The aim here is to find the biaxial strain in the (001) plane that gives ZrHfSiGeO8 (I-4) a strain normal to the plane of -1.36 %, within 0.10 %. I ran the calculations with PET-MAD-S 1.6+D3(BJ) in UPET 0.3.1. The available settings are -1.6, -0.8, +0.8 and +1.6 %. No runs are possible between or beyond these values.

I began with a run at -1.6 % and got 1.44 %. At this point the result was too high. It is known that a crystal that is stretched in a plane usually gets thinner across it, and that told me which side to search on. The next setting was +0.8 %, with a result of -0.67 %. A linear estimate from the last two runs points to about +1.58 %. I used +1.6 %, the closest available setting, and it gave -1.32 %. Since this lies within the tolerance, no further runs were needed. The search took three runs in total.